# Ni3Sn4 (C2/m): the pressure required for a given lattice parameter b

It was to be found at which pressure the lattice parameter b of Ni3Sn4 (C2/m) comes to 3.95 Å, within 0.01 Å. For this, calculations were run with PET-OMat-S in UPET. Calculations are restricted to the settings 0, 5, 10, 15 and 20 GPa, and no others can be run.

A value of 4.10 Å was obtained from the first run, at 0 GPa. It is known that pressure usually shortens the lattice parameters. With the current value too high, the search was therefore moved to 10 GPa, where 3.99 Å was found.

A linear estimate from the last two runs puts the target at about 13.6 GPa, so the nearest setting available, 15 GPa, was used next. It gave 3.95 Å. The target of 3.95 Å is met within the tolerance, so no further runs were needed.